**Finding which of the crystals of two elements reach a wanted volume per atom**

A volume per atom of 31.4 Å³, within 1.0 Å³, is the target. The 13 candidates are crystals of two elements, and each is calculated individually with PBE in VASP 6.6.1. Each candidate's mean atomic mass is already available. The values are given below.

```
candidate,structure,mean atomic mass (u)
FeGe,CsCl type,64.24
Si2O,Ima2,24.06
Ca3Lu,Cu3Au type,73.80
V2Si,antifluorite,43.32
BiSb,WC type,165.37
TaF,CsCl type,99.97
Sr2O,rutile,63.75
ZnSe3,P-42_1m,75.57
CuGe,CsCl type,68.09
SbSe,P6_3/mmc,100.37
Li2H,P4/mmm,4.96
TiTl,P4/nmm,126.12
PTe2,Pn-3m,95.39
```

Earlier results for crystals of two elements point to a relation between mean atomic mass and volume per atom. A higher mean atomic mass mostly comes with a larger volume per atom. The search is guided by this relation.

1. The search starts with Li2H, which gives 11.2 Å³.
2. Since the result is too low, ZnSe3 is chosen next for its higher mean atomic mass of 75.57 u. It yields 31.8 Å³.

The result meets the target of 31.4 Å³ within the tolerance. This crystal is the one sought, and the search ends after two runs.